We want to find the biaxial strain in the (0001) plane at which Al2Co2Cu (R-3m) has a density of 6.280 g/cm³, give or take 0.020 g/cm³. The runs use PET-OMat-S in UPET. Only the following settings are available for runs: -3.6, -2.4, -1.2 and 0 %.

Running at 0 % first, we obtain 6.176 g/cm³. We know that stretching a crystal usually lowers its density. With the current value too low, the workflow steps to -1.2 % and obtains 6.282 g/cm³. The result falls within the tolerance, which completes the search. Exactly 6.280 g/cm³ would correspond to about -1.18 %, going by interpolation between the runs.